## Finding the pressure that gives NaLaZr2O6 (Pmm2) a specified volume per atom

For NaLaZr2O6 (Pmm2), the pressure is sought at which the volume per atom equals 13.935 Å³ within a tolerance of 0.060 Å³. The calculations are done with PBE in VASP. A run may be performed at each of the settings 0, 3, 6 and 9 GPa, but at no other setting.

The first run, at 6 GPa, gives 13.760 Å³. With the value too low, the choice of the next setting follows from physics: pressure lowers the volume per atom. The run at 3 GPa gives 14.044 Å³. Since 3 GPa and 6 GPa are adjacent settings whose results enclose the target of 13.935 Å³, and neither lies within the tolerance, no suitable setting exists. The best available is 3 GPa, giving 14.044 Å³. A linear estimate between the two results puts the target at about 4.2 GPa.